BaZrO3 (cubic perovskite): choosing the pressure to reach a given maximum zone-centre phonon frequency without LO shift

Calculations with UPET at the PET-OMat-S level were used to find the pressure for which the maximum zone-centre phonon frequency without LO shift of BaZrO3 (cubic perovskite) lies within 5 cm⁻¹ of 557 cm⁻¹. I could run the calculations only at the following settings: 0, 3, 6 and 12 GPa.

The starting point was 0 GPa, where the value came out as 466 cm⁻¹. At the extreme setting used first, the result came out too low. This left settings on one side only, and the following run, at 6 GPa, gave 513 cm⁻¹. According to a linear estimate, the target lies at about 11.6 GPa. The run at 12 GPa, as close to this as the settings allow, gave 557 cm⁻¹. This is within the tolerance, so the search ended there after three runs.